Using LDA in CP2K, we search for the biaxial strain in the (0001) plane that gives MgPbSeS (P-6m2) a minimum direct gap of 0.89 eV, within a tolerance of 0.01 eV. In this set of calculations, runs are possible at -0.8, 0, +0.8 and +1.6 % and nowhere in between.

A first run at 0 % comes out at 0.81 eV. The value is too low, and one run alone does not show the direction, so we add a run at -0.8 %. Result: 0.90 eV. This lands close enough to 0.89 eV, and we stop.